Sr2ZrTiO6 (Amm2): finding the pressure that gives the wanted density

We want the density of Sr2ZrTiO6 (Amm2) to be 5.238 g/cm³, give or take 0.010 g/cm³. The setting we change is the pressure. Each run is a SevenNet-l3i5+D3(BJ) calculation in SevenNet. Pick from 0, 2, 4 and 6 GPa. Those are the only settings we can run.

Our first setting is 0 GPa. It gives 5.037 g/cm³.
With the value too low, we look to what we know: pressure raises the density. This points to 2 GPa, which gives 5.110 g/cm³.
Draw a straight line through the last two results. It hits the target near 5.5 GPa. We run at 6 GPa, the closest setting we have, and get 5.245 g/cm³.
That is within the tolerance, so the search stops here.